# How to pick, from films with (10-10) faces, a crystal with a chosen surface energy

We want to find, among 9 films with (10-10) faces, a crystal with a surface energy of 1.84 J/m², allowing 0.10 J/m² either way. The surface energy is calculated for one candidate after another with PBE in the unnamed code. The following table collects the mean nearest-neighbour distance of each candidate from earlier calculations.

| candidate | crystal structure | film | mean nearest-neighbour distance (Å) |
|---|---|---|---|
| ZrTi2C3(10-10) | P-3m1 | 8.2 Å | 2.08 |
| Ga5InAs3P3(10-10) | P31m | 18.1 Å | 2.42 |
| SiGe2Pb3C6(10-10) | P31m | 5.2 Å | 1.89 |
| NbN(10-10) | NiAs type | 12.9 Å | 2.18 |
| InSn(10-10) | NiAs type | 15.9 Å | 3.08 |
| CdPbTe2(10-10) | R-3m | 7.8 Å | 2.92 |
| ZnO(10-10) | wurtzite | 5.7 Å | 1.89 |
| Ti3CN2(10-10) | P-3m1 | 7.9 Å | 1.99 |
| KBiS2(10-10) | R-3m | 4.8 Å | 2.68 |

For films with (10-10) faces, earlier results suggest that a larger mean nearest-neighbour distance usually goes with a lower surface energy. This helps us decide which candidate to try. The first candidate is CdPbTe2(10-10), and its surface energy comes out as 0.22 J/m². We are below the target, so we go to Ga5InAs3P3(10-10), whose mean nearest-neighbour distance of 2.42 Å is smaller. This gives 0.48 J/m². The result is below the target. Following the rule of thumb, we move to a smaller mean nearest-neighbour distance and choose Ti3CN2(10-10) (1.99 Å), which gives 2.94 J/m². A linear estimate from the last two results suggests a mean nearest-neighbour distance of about 2.18 Å. Among the crystals still left, NbN(10-10) is nearest, at 2.18 Å. Its result is 2.24 J/m². The search is now finished, and it has not found the crystal we were after. From the rule behind the search and the values computed so far, the mean nearest-neighbour distance should fall between 2.18 Å and 2.42 Å. Checking the remaining candidates shows that none of them is in this range. The nearest result came from NbN(10-10), at 2.24 J/m².